Using PBE in CP2K, we look for the biaxial strain in the (0001) plane that brings the volume per atom of Ce2ZrO6 (P-3m1) to 12.897 Å³, within 0.020 Å³. We're limited here, because the only settings available for a run are -0.8, 0, +0.8 and +1.6 %.

Our opening run at +1.6 % yields 13.020 Å³.

What we have so far is too high. Physics helps here: stretching a crystal usually gives it more volume. Following that, the next setting is +0.8 %, and it gives 12.930 Å³.

We're heading in the right direction, just not far enough yet. Going on to 0 % gives 12.842 Å³.

Here the search ends without a setting that works. The target of 12.897 Å³ lies between the results for 0 % and +0.8 %, which are neighbours among the available settings, but neither result is within the tolerance. The closer of the two is +0.8 %, with 12.930 Å³, and a straight line between the two results would reach the target at about +0.50 %.

Putting it all in one place, the table shows the runs from above in the same order as they were carried out.

| strain (%) | volume per atom (Å³) |
|---|---|
| 1.6 | 13.020 |
| 0.8 | 12.930 |
| 0 | 12.842 |